Task: find the biaxial strain in the (001) plane at which the density of TiSnPb2O6 (Fm-3m) reaches 8.55 g/cm³ within 0.01 g/cm³, using r2SCAN calculations in VASP. The available settings are 0, +0.75, +1.5 and +2.25 %, and no others.

The first run, at +2.25 %, gives 8.47 g/cm³. The value is too low. Since stretching a crystal usually lowers its density, the next setting is +0.75 %, which gives 8.63 g/cm³. A linear estimate puts the target at about +1.50 %, so +1.5 % is next and gives 8.55 g/cm³. This lies within the tolerance. Done after three runs.